10 crystals that contain nitrogen. Looking for a band gap of 2.3 eV (within 0.1 eV). One calculation per candidate, optB88-vdW in VASP. Geometry came from an earlier relaxation with PBE, not with the method used here.

Mean atomic mass for all candidates, known beforehand:

| candidate | mean atomic mass (u) |
|---|---|
| Li2HfN2 (P-3m1) | 44.1 |
| ScAl2GaN4 (Pm) | 28.1 |
| ZrTiVN3 (P3m1) | 38.7 |
| ZrHfN2 (P-6m2) | 74.4 |
| ZrTa2N3 (I4/mmm) | 82.5 |
| YScInN3 (Imm2) | 48.5 |
| AlGa2N3 (P6_3mc) | 34.7 |
| Cu2NF (P-4m2) | 40.0 |
| ZnGeN2 (Pna2_1) | 41.5 |
| KCuTeN2 (P-4m2) | 51.7 |

Among crystals that contain nitrogen, earlier results link a higher mean atomic mass to a smaller band gap in most cases. The choice follows this.

Started with ZnGeN2. Got 1.7 eV. Too low a result points to a lower mean atomic mass, and AlGa2N3, at 34.7 u, is calculated next, yielding 2.4 eV. The crystal we looked for is found. The search ends.